### Selection of a crystal from films that contain nickel by its maximum atomic spin moment

This search covers 8 films that contain nickel. It looks for a maximum atomic spin moment of 0.923 μB, within 0.070 μB. Each run is a vdW-DF-cx calculation in SIESTA 5.4.2 for a single candidate. Before these calculations, all structures were relaxed with PBE. Known values of the density of states near the Fermi level from earlier calculations are listed for all candidates.

```
candidate     crystal structure    film  DOS within 0.2 eV of the Fermi level (states/eV per atom)
Ni2Pd(11-20)              P-3m1   4.0 Å                                                      1.834
NiO(001)              rock salt   6.3 Å                                                      0.959
CoNiPt(001)                P2/m  12.8 Å                                                      1.288
NiPt(11-20)             WC type   6.8 Å                                                      1.727
FeNi(11-20)             WC type   8.8 Å                                                      1.027
Ni3Pt2(001)                C2/m  12.6 Å                                                      1.611
Fe3Ni2(001)                Immm   6.7 Å                                                      1.035
NiPd(100)                  Pmmn   5.4 Å                                                      1.972
```

The choice of candidates relies on earlier results for films that contain nickel. There, the maximum atomic spin moment mostly falls as the density of states near the Fermi level rises. Those with a higher density of states near the Fermi level mostly have a smaller maximum atomic spin moment.

1. The first calculation is for FeNi(11-20). The result is 3.110 μB.
2. The value lies above the target. So the next candidate should have a higher density of states near the Fermi level. NiPd(100) is chosen, at 1.972 states/eV per atom. Its result is 0.941 μB.

The condition is fulfilled by this crystal. No further candidates are examined.